The surface energy of films that contain magnesium and the choice of a candidate

Here the task is to find, among 10 films that contain magnesium, a crystal with a surface energy of 0.82 J/m², within 0.05 J/m². The surface energy is calculated in the unnamed code with r2SCAN, candidate by candidate.

The table below lists the mean nearest-neighbour distance of each candidate, taken from calculations made earlier.

```
candidate         crystal structure    film  mean nearest-neighbour distance (Å)
MgZnO2(100)                    Cmmm   7.9 Å                               1.8930
Sr2MgSb2(010)                Cmc2_1   8.8 Å                               3.0129
Mg2InCuS4(100)                I-42m  14.0 Å                               2.3824
MgSb2O6(100)               P4_2/mnm   4.7 Å                               1.9257
MgIn3(100)                   I4/mmm   4.6 Å                               3.1486
Mg2C(111)              antifluorite   9.4 Å                               2.3449
MgZnHgTe3(11-20)               P3m1   9.0 Å                               2.6852
MgZnSeS(11-20)                 P3m1  12.1 Å                               2.3785
MgZn2Te3(100)                  Imm2   4.4 Å                               2.5971
NaMgF3(001)                    Pnma  10.7 Å                               2.0152
```

Among films that contain magnesium, a larger mean nearest-neighbour distance has mostly gone together with a lower surface energy in earlier results, and the choice of candidates follows this trend. MgIn3(100) is taken first, with a result of 0.57 J/m². This is too low, so a crystal with a smaller mean nearest-neighbour distance comes next: Sr2MgSb2(010), with a mean nearest-neighbour distance of 3.0129 Å. It gives 0.65 J/m². By a linear estimate, a mean nearest-neighbour distance of about 2.7245 Å should meet the target. Among the remaining crystals, MgZnHgTe3(11-20) lies nearest with 2.6852 Å. Its result is 0.25 J/m². The result for MgZnHgTe3(11-20) moved away from the target, against the rule of thumb, so the mean nearest-neighbour distance is not all that counts. The search goes on. Since the value is too low, MgZnSeS(11-20) is chosen next for its smaller mean nearest-neighbour distance of 2.3785 Å. It yields 0.39 J/m². Since the value is too low, NaMgF3(001) is chosen next for its smaller mean nearest-neighbour distance of 2.0152 Å. It yields 0.79 J/m². With this result the search is complete after five runs, and this crystal is the one sought.